# Which of the crystals that contain magnesium meets a set elastic constant C12

The target was an elastic constant C12 of 46.60 GPa, within 6.00 GPa, among 14 crystals that contain magnesium. Calculations used PBEsol in VASP 6.6.1, one candidate at a time. Earlier calculations had already given the formation energy for every candidate. These values are shown in the table.

```
candidate     structure  formation energy (eV/atom)
MgGaIn2           I-4m2                       −0.05
MgTiO3              R-3                       −3.08
Mg3Te2Se          P-3m1                       −0.95
Mg2HfTiO6        P4/mmm                       −2.65
MgZn3Te2Se2        P3m1                       −0.59
NaMgP            P4/nmm                       −0.61
Rb2Mg2SbP          P4mm                       −0.58
Mg4Se3S            P3m1                       −1.26
MgPbO3              R3c                       −1.71
MgFeO2           P4/mmm                       −1.67
Mg3TeSe2          P-3m1                       −1.09
Mg3Pd        Cu3Au type                       −0.34
MgCd3TeSe3         P3m1                       −0.63
MgGa2GeN4           I-4                       −0.64
```

For crystals that contain magnesium, earlier results indicated that the elastic constant C12 was mostly lower when the formation energy was higher. Candidates were picked on that basis.

The first candidate was NaMgP, with a calculated elastic constant C12 of 6.56 GPa.

The result lay below the target. The next candidate, Mg4Se3S, had a lower formation energy (−1.26 eV/atom) and gave 42.89 GPa.

This crystal met the target, so the search stopped here.